## Finding the biaxial strain in the (001) plane at which Al9CuAgIr (P4mm) has the wanted mean nearest-neighbour distance

We want to find the biaxial strain in the (001) plane at which the mean nearest-neighbour distance of Al9CuAgIr (P4mm) comes to 2.7367 Å, to within 0.0007 Å, using PBEsol calculations in Quantum ESPRESSO 7.5. The setup allows runs at 0, +0.75, +1.5 and +2.25 % only, and nothing in between.

At 0 %, the starting point, the result is 2.7288 Å.

Our current value was too low. Physics helps here: stretching a crystal usually moves its atoms apart. That fixes the side of the next setting, +0.75 %, and the run there gave 2.7322 Å.

A straight line through the last two runs reaches the target at about +1.74 %. The nearest setting available is +1.5 %, and it gives 2.7368 Å.

That result falls inside the tolerance, and the search ends after three runs.